## On the biaxial strain in the (0001) plane at which GeTe (R3m) attains a set volume per atom

The biaxial strain in the (0001) plane is to be found at which GeTe (R3m) has a volume per atom of 28.72 Å³, within 0.02 Å³. Calculations are done with PET-OMat-S in UPET 0.3.1. Runs can be performed at the following settings only: -0.75, 0, +0.75 and +1.5 %.

The first run is made at −0.75 %. Result: 28.28 Å³. So far the result is too low. It is known that stretching a crystal usually gives it more volume. The next setting was therefore +0.75 %, which gave 28.54 Å³. The last two runs, joined by a straight line, point to about +1.79 %. At +1.5 %, the nearest available, 28.71 Å³ is obtained. This is close enough to the target. The search was completed in three runs.